For SnO2 (rutile), the strain along [001] under uniaxial stress giving a transverse strain of -0.783 % (within 0.080 %) is determined by a series of rigid-ion Morse runs in LAMMPS 22 Jul 2025. No settings other than -3, -1.5, +1.5 and +3 % were considered in the runs.

A first run at +1.5 % gives -0.396 %.

It is known that a crystal that is stretched in one direction usually shrinks across it. As the current value is too high, +3 % is run next and gives -0.780 %. This is within the tolerance, and the search is ended.